The aim here is to find the biaxial strain in the (0001) plane at which Al7Sb3As4 (R3m) has a density of 4.02 g/cm³ to within 0.01 g/cm³. We address this with LDA in CP2K. Runs are available at -0.5, 0, +0.5 and +1 % and at no other settings.

Our first calculation was done at 0 %. It yields 4.07 g/cm³. The value so far is too high. Since stretching a crystal usually lowers its density, the next run moved to +0.5 %, which gave 4.04 g/cm³.

Following a straight line through the two most recent runs, we expect the target around +0.83 %. At +1 %, the nearest available setting, we obtain 4.01 g/cm³. The value 4.01 g/cm³ at +1 % is close enough to 4.02 g/cm³, which completes the search in three runs.